Among 12 crystals that contain chlorine, one is sought with a density of 4.442 g/cm³, within 0.090 g/cm³. Since each density must be calculated with PW91 in SIESTA, the candidates are taken one by one.

The mean atomic mass is already known for each candidate and is listed below.

| candidate | structure | mean atomic mass (u) |
|---|---|---|
| BaHfPCl | R3m | 96 |
| NaCl | CsCl type | 29 |
| BaZrPCl | R3m | 74 |
| Li4AgCl5 | Immm | 31 |
| LaCuNCl | R3m | 63 |
| Cs2Sn2Br3Cl3 | P-4m2 | 85 |
| Na4AgCl5 | Immm | 38 |
| Cs2HgPdICl5 | I4mm | 88 |
| BaTiPCl | R3m | 63 |
| CsClO4 | F-43m | 39 |
| Na5I2Cl3 | C2/m | 48 |
| Na3BrCl2 | P-6m2 | 37 |

The choice is guided by earlier results for crystals that contain chlorine, which show that those with a higher mean atomic mass mostly have a higher density. The calculation for CsClO4, the first candidate, yields 3.083 g/cm³. Too low. We move to a higher mean atomic mass and take LaCuNCl, whose mean atomic mass is 63 u. The result is 4.391 g/cm³. This crystal is therefore the one that was sought, and the search ends here.